Among 8 films with (001) faces that contain germanium, one with a work function of 4.880 eV, within 0.010 eV, is sought. Calculations with rev-vdW-DF2 in CP2K 2026.2 are run one candidate at a time. Earlier calculations report the mean nearest-neighbour distance for all candidates. The values are collected in the following table.

```json
[
  {"candidate": "Cu4GeSb(001)", "crystal structure": "–", "film": "12 Å, Ge at the surface", "mean nearest-neighbour distance (Å)": 2.578},
  {"candidate": "Ta2NbGe6(001)", "crystal structure": "–", "film": "14 Å, Ta at the surface", "mean nearest-neighbour distance (Å)": 2.626},
  {"candidate": "TiTaNbGe6(001)", "crystal structure": "–", "film": "14 Å, Ti at the surface", "mean nearest-neighbour distance (Å)": 2.634},
  {"candidate": "TaNbWGe6(001)", "crystal structure": "–", "film": "14 Å, W at the surface", "mean nearest-neighbour distance (Å)": 2.607},
  {"candidate": "MoSiGe(001)", "crystal structure": "–", "film": "8 Å, Ge at the surface", "mean nearest-neighbour distance (Å)": 2.619},
  {"candidate": "IrGe(001)", "crystal structure": "Pnma", "film": "12.5 Å", "mean nearest-neighbour distance (Å)": 2.491},
  {"candidate": "RuGe(001)", "crystal structure": "P2_13", "film": "4.9 Å", "mean nearest-neighbour distance (Å)": 2.421},
  {"candidate": "HfTaNbGe6(001)", "crystal structure": "–", "film": "14 Å, Hf at the surface", "mean nearest-neighbour distance (Å)": 2.694}
]
```

Earlier results for films with (001) faces that contain germanium show a trend. Those with a larger mean nearest-neighbour distance mostly have a smaller work function. We use this to guide the choice. HfTaNbGe6(001) is the first candidate. It gives 4.136 eV. Too low. A crystal with a smaller mean nearest-neighbour distance is next. RuGe(001) has 2.421 Å and gives 4.878 eV. The result is close enough to the target of 4.880 eV. This crystal is the answer, found after two runs.